The target is a minimum direct gap of 0.87 eV, with a tolerance of 0.07 eV, among 9 crystals of space group I-4. Each candidate is calculated in turn with HSE06 in the unnamed code.

Known values of mean atomic mass for all candidates are listed here.

```json
[
  {"candidate": "LiAgB2S4", "mean atomic mass (u)": 33.1},
  {"candidate": "NaGa2AgTe4", "mean atomic mass (u)": 97.6},
  {"candidate": "Zn2GeSnAs4", "mean atomic mass (u)": 77.7},
  {"candidate": "GaInCu2S4", "mean atomic mass (u)": 55.0},
  {"candidate": "Cd2SiSnP4", "mean atomic mass (u)": 61.9},
  {"candidate": "GaInAg2S4", "mean atomic mass (u)": 66.1},
  {"candidate": "AlGaSe5", "mean atomic mass (u)": 70.2},
  {"candidate": "GaInAu2S4", "mean atomic mass (u)": 88.3},
  {"candidate": "Zn2SiSnP4", "mean atomic mass (u)": 50.2}
]
```

The choice of candidates follows a pattern seen in earlier results for crystals of space group I-4: a higher mean atomic mass mostly comes with a smaller minimum direct gap. For GaInCu2S4, the first candidate, the result is 1.71 eV. Since the value is above the target, a candidate with a higher mean atomic mass is chosen: Zn2GeSnAs4, at 77.7 u. Its result is 0.83 eV. The search ends here, since this crystal meets the target of 0.87 eV.